# Exercise: the lattice parameter a of Nb (bcc) as a function of the share of Nb replaced by V

For Nb (bcc), we look for the share of Nb replaced by V at which the lattice parameter a comes to 3.2972 Å, allowing a deviation of 0.0020 Å. Each run uses PBE in Quantum ESPRESSO. Calculations are available only at the following settings: 0, 3.12, 6.25 and 12.5 %.

A first calculation at 6.25 % returns 3.2913 Å. Because the result is too low and one run gives no direction, we add a run at 12.5 %, which yields 3.2774 Å. The linear estimate from the last two runs is about 3.6 %. Taking the nearest setting, 3.12 %, we find 3.3008 Å. The settings 3.12 % and 6.25 % are neighbours, and the target of 3.2972 Å lies between their results, yet neither result is close enough. The nearer one is 3.12 %, with 3.3008 Å. A straight line between the two results reaches the target at about 4.3 %.